Among 14 cadmium-doped crystals, the aim was to find one with a substitution energy of 2.4 eV within 0.1 eV. The substitution energy was calculated for one candidate at a time with PBEsol in VASP. The table below gives the distance to the site's neighbours for each candidate, as obtained in previous calculations.

| candidate | crystal structure | defect | mean distance to neighbours (Å) |
|---|---|---|---|
| Mg4ZnO5 | Immm | Cd-doped, cell of 50 atoms | 2.24 |
| GaPd5As | P4/mmm | Cd-doped, cell of 28 atoms | 2.81 |
| Ta6ZnNi | Pm-3 | Cd-doped, cell of 32 atoms | 2.92 |
| Sc4AlN5 | R-3m | Cd-doped, cell of 40 atoms | 2.28 |
| AlB2 | P6/mmm | Cd-doped, cell of 24 atoms | 2.48 |
| AlInCu2O4 | R-3m | Cd-doped, cell of 32 atoms | 2.21 |
| LiIn2AgTe4 | I-4 | Cd-doped, cell of 32 atoms | 2.83 |
| BaAl4 | I4/mmm | Cd-doped, −1.5% biaxial strain in the (001) plane, cell of 25 atoms | 2.73 |
| NbAl10W | P312 | Cd-doped, cell of 48 atoms | 2.87 |
| In | fcc | Cd-doped, cell of 27 atoms | 3.28 |
| AlGa2Sb2As | P3m1 | Cd-doped, cell of 24 atoms | 2.70 |
| Au2P3 | C2/m | Cd-doped, cell of 30 atoms | 2.47 |
| YCu | CsCl type | Cd-doped, cell of 32 atoms | 3.07 |
| Ba2ZnSb2 | Ibam | Cd-doped, cell of 30 atoms | 2.86 |

Earlier results for cadmium-doped crystals showed that those with a larger distance to the site's neighbours mostly had a lower substitution energy. This guided the choice of candidates.

1. The first candidate was Cd-doped AlGa2Sb2As, for which the substitution energy came out as 0.8 eV.
2. The next candidate, Cd-doped Sc4AlN5, was chosen for its smaller distance to the site's neighbours of 2.28 Å, because the previous value was too low. It gave 5.1 eV.
3. The straight line through the previous two results reached the target at a distance to the site's neighbours of about 2.54 Å. Among those left, Cd-doped AlB2 was nearest, at 2.48 Å, and its result was 2.4 eV.

The crystal Cd-doped AlB2 met the target with 2.4 eV, after three runs.